### Which of the crystals of space group P-3m1 that contain sulfur has the wanted density

Among 9 crystals of space group P-3m1 that contain sulfur, which one has a density of 4.449 g/cm³, within 0.100 g/cm³? Calculations with PBE in VASP 6.6.1 check one candidate at a time.

The table below gives the known mean atomic mass of each candidate.

| candidate | mean atomic mass (u) |
|---|---|
| ZrIn2S2 | 77.00 |
| Sc5S | 42.81 |
| MgCd5S6 | 64.89 |
| MgTl2S2 | 99.44 |
| Sn2S3 | 66.72 |
| VMoS4 | 45.86 |
| Nb2WS2 | 86.75 |
| InCdS2 | 72.84 |
| Na2CdS2 | 44.50 |

Earlier results for crystals of space group P-3m1 that contain sulfur show that a higher mean atomic mass mostly goes with a higher density. We use this to choose.

The first candidate is ZrIn2S2. Its density comes out as 5.240 g/cm³. Too high. Next is Sn2S3, whose mean atomic mass is lower (66.72 u). The result is 4.418 g/cm³. The result meets 4.449 g/cm³. This is the crystal we sought, found after two runs.